## Which of the crystals that contain lanthanum has the wanted formation energy

The formation energy is to be −1.57 eV/atom, within 0.10 eV/atom, for one of 10 crystals that contain lanthanum. Candidates are calculated singly with r2SCAN, using VASP.

The following table lists the mean nearest-neighbour distance for each candidate, taken from earlier calculations.

| candidate | mean nearest-neighbour distance (Å) |
|---|---|
| La4TeSO4 (Cmmm) | 2.59 |
| AcLa3 (Cu3Au type) | 3.81 |
| Li3La (Fm-3m) | 3.25 |
| LaNbGe2O8 (I-4m2) | 1.84 |
| LaWB4 (Cmmm) | 2.06 |
| LaCe2Ir9 (R3m) | 2.75 |
| KLaSn2O6 (P4/mmm) | 2.19 |
| La2AsN (Fd-3m) | 2.81 |
| La3In4BiO12 (Pm) | 2.20 |
| LaLuAl2O6 (P-3m1) | 1.94 |

Among crystals that contain lanthanum, a larger mean nearest-neighbour distance has mostly gone with a higher formation energy in earlier results, and we use this to choose.

First, Li3La: 0.19 eV/atom. The value is too high. Moving to a smaller mean nearest-neighbour distance, La4TeSO4 (2.59 Å) gives −3.38 eV/atom. From the last two results, a straight line places the target at about 2.92 Å in mean nearest-neighbour distance. We take La2AsN (2.81 Å) and obtain −1.56 eV/atom. That matches the target within the tolerance, and the search is complete after three runs.